Which biaxial strain in the (001) plane gives Bi3SbTe6 (R3m) the wanted in-plane stress

The target is an in-plane stress of -0.24 GPa for Bi3SbTe6 (R3m), within 0.05 GPa, and the setting to find is the biaxial strain in the (001) plane. The runs used PET-OMat-S+D3(BJ) in UPET 0.3.1. The available settings for runs are -1, -0.5, +0.5 and +1 %, and no others.

The first run, at +1 %, gives 0.47 GPa. The value so far is too high. Since more stretching needs more tensile stress, the next run was +0.5 %, which gave 0.23 GPa.

A straight line through the last two runs reaches the target at about -0.48 %. The nearest available setting is -0.5 %, which gives -0.24 GPa. That is within the tolerance of the target, so the search ends here.